11 crystals that contain zinc. Looking for a volume per atom of 12.1 Å³ (within 0.7 Å³). One calculation per candidate, PET-OMAD-S in UPET.

Known mean atomic mass for each candidate:

\begin{tabular}{lr}
\hline
candidate & mean atomic mass (u) \\
\hline
Lu2ZnS4 (spinel) & 77.7 \\
Zn2TeSe (R3m) & 84.3 \\
KZn4As3 (P4/mmm) & 65.7 \\
ZnCu2PbSe4 (I-4) & 89.4 \\
MgZnCdTe3 (P6\_3mc) & 97.5 \\
ZnHgSnSe3S (P1) & 93.4 \\
LiZnCu2 (Heusler) & 49.9 \\
Zn5TeSe4 (Imm2) & 77.0 \\
ZnPbSe2 (P3m1) & 107.6 \\
MgZn5O6 (P31m) & 37.3 \\
ZnCd3Se4 (Pm) & 89.8 \\
\hline
\end{tabular}

For crystals that contain zinc, a higher mean atomic mass mostly goes with a larger volume per atom. That is from earlier results. We use it to pick the next candidate.

First candidate: KZn4As3. Volume per atom: 21.1 Å³.

Over target, so lower mean atomic mass next. Candidate MgZn5O6, mean atomic mass 37.3 u. Result: 11.8 Å³.

The crystal we looked for is found. The search ends.